The question was at which strain along [0001] under uniaxial stress the uniaxial stress of Si3GeC4 (P3m1) reached -3.694 GPa, within 0.800 GPa. I answered it with calculations using PET-OMat-S+D3(BJ) in UPET 0.3.1. Runs were possible at -1.5, -0.75, +0.75 and +1.5 % and at no other settings.

I started at +0.75 %, which gave 3.615 GPa. Since more stretching needs more tensile stress and the current value was too high, the next run went to -1.5 %. That run gave -7.907 GPa. From a linear estimate based on the last two runs, the target lay at about -0.68 %. I used -0.75 %, the nearest setting available, and got -4.000 GPa. Since that was close enough to -3.694 GPa, no further runs were needed.